This part of the data set asks which of 8 crystals of space group P2/m has a band gap of 1.71 eV, within 0.08 eV. The band gap is calculated for one candidate at a time with PW91 in SIESTA. Before these calculations, all structures were relaxed with a different method, PBEsol. Below, the candidates are listed with their mean atomic mass, which did not need to be calculated for the search.

| candidate | mean atomic mass (u) |
|---|---|
| MnFe3 | 55.6 |
| GaAlN2 | 31.2 |
| NaLiV2Se4 | 56.0 |
| Na3Cr3GeO8 | 28.4 |
| Ir2RuMoSi8 | 67.2 |
| SiGe3O8 | 31.2 |
| MgBe5B4O12 | 13.8 |
| AlAgSb4O12 | 45.2 |

Among crystals of space group P2/m, earlier results suggest that the band gap mostly falls as the mean atomic mass rises. The search uses this to choose the next candidate. The first candidate is MgBe5B4O12, and its band gap comes out as 5.24 eV. That is above the target. The next candidate therefore has a higher mean atomic mass: AlAgSb4O12, at 45.2 u, which gives 0.00 eV. To bring the result up, the search picks a crystal with a lower mean atomic mass: Na3Cr3GeO8 (28.4 u). It gives 1.80 eV. To bring the result down, the search picks a crystal with a higher mean atomic mass: GaAlN2 (31.2 u). It gives 1.68 eV. It matches the target of 1.71 eV, so the search ends here.